We want the share of W replaced by Mo at which the volume per atom of WO3 (P4/ncc) comes to 14.354 Å³, give or take 0.008 Å³. Calculations with MACE-MPA-0 in MACE should tell us. For this study, runs are limited to 0, 25, 50, 75 and 100 %, with nothing in between.

Our first run is at 100 %. It comes out at 14.616 Å³. Too high at the very first setting, which was already at the edge of the range. So the search can only continue on one side, and 50 % is the next stop. It returns 14.394 Å³. The step helped but did not reach the target, so the next run goes further, to 25 %. It comes out at 14.380 Å³. Still short of the target after a step in the right direction, we continue to 0 %, which gives 14.359 Å³. The search ends here, since this is within the tolerance. Total: four runs.